**Which of the crystals that contain gallium reaches a target formation energy**

We search 10 crystals that contain gallium for one with a formation energy of -1.074 eV/atom within 0.040 eV/atom, calculating the formation energy with LDA in CP2K for one candidate at a time. For each candidate, the volume per atom is known from earlier calculations and appears in the table below.

```
candidate    structure  volume per atom (Å³)
Sc2GaInN4         Fmmm                  10.9
GaInN2              Cm                  13.1
Ga4AsN3             Cm                  13.6
AlGa2InSb3P         P1                  27.2
GaIn3N4          P-43m                  14.2
YAl2Ga2InN6         Cm                  12.5
Al2Ga4As3N3       P3m1                  16.0
Al2GaInP4        P-4m2                  21.1
GaB3As2N2         Imm2                  15.0
AlGaCu2O4         P2/m                  10.2
```

The choice follows a trend from earlier results for crystals that contain gallium: those with a larger volume per atom mostly show a higher formation energy.

The first candidate, Sc2GaInN4, gives -1.227 eV/atom. Since the result is too low, the next candidate has a larger volume per atom. For YAl2Ga2InN6 (12.5 Å³), we obtain -1.068 eV/atom. This crystal therefore matches the target of -1.074 eV/atom, and the search stops after two runs.